**Which of the bismuth-doped crystals reaches a target maximum gap near the Fermi level**

Using HSE06 in the unnamed plane-wave code, we calculate the maximum gap near the Fermi level of 12 bismuth-doped crystals one after another until one reaches 2.87 eV within 0.09 eV. The following table gives the change in volume per atom of each candidate as obtained in earlier calculations.

| candidate | crystal structure | defect | change in volume (%) |
|---|---|---|---|
| ZrSiO4 | I4_1/amd | Bi-doped, cell of 48 atoms | 3.7 |
| Si | Cmcm | Bi-doped, cell of 60 atoms | 1.1 |
| MgO2 | Pa-3 | Bi-doped, cell of 48 atoms | 4.0 |
| Pb7Se2S5 | P-1 | Bi-doped, cell of 28 atoms | -0.2 |
| Ba2SnO4 | I4/mmm | Bi-doped, cell of 35 atoms | 2.5 |
| ScVO4 | I4_1/a | Bi-doped, cell of 24 atoms | 4.0 |
| Ga4CdSb4Se | R3m | Bi-doped, cell of 40 atoms | 1.2 |
| Mg2SiO4 | P-3m1 | Bi-doped, cell of 42 atoms | 3.8 |
| ZnS | wurtzite | Bi-doped, cell of 36 atoms | 3.0 |
| CuAgHgSiSe4 | I-4 | Bi-doped, cell of 32 atoms | 2.0 |
| BeAg2SnSe4 | I-4 | Bi-doped, cell of 32 atoms | 1.8 |
| GeO2 | P3_121 | Bi-doped, cell of 27 atoms | 5.4 |

Among bismuth-doped crystals, a larger change in volume per atom mostly goes with a larger maximum gap near the Fermi level in earlier results. We use this trend to choose the next candidate.

A first calculation for Bi-doped Ba2SnO4 gives 1.85 eV.

To bring the value up, we select Bi-doped MgO2, whose change in volume per atom of 4.0 % is larger, and obtain 2.82 eV.

This crystal therefore matches the target of 2.87 eV, and the search stops after two runs.